**Finding the pressure at which GaInO3 (I4/mcm) reaches a target density**

The exercise asked at which pressure the density of GaInO3 (I4/mcm) reached 7.067 g/cm³, within 0.020 g/cm³. Calculations with PET-OMat-S in UPET 0.3.1 were used to answer it. Calculations were limited to the settings 0, 2.5, 5 and 7.5 GPa.

The first run, at 0 GPa, gave 6.832 g/cm³.

The result so far was too low. Since pressure raises the density, the next run used 5 GPa, which gave 7.071 g/cm³.

With the result inside the tolerance around the target of 7.067 g/cm³, the search finished after two runs.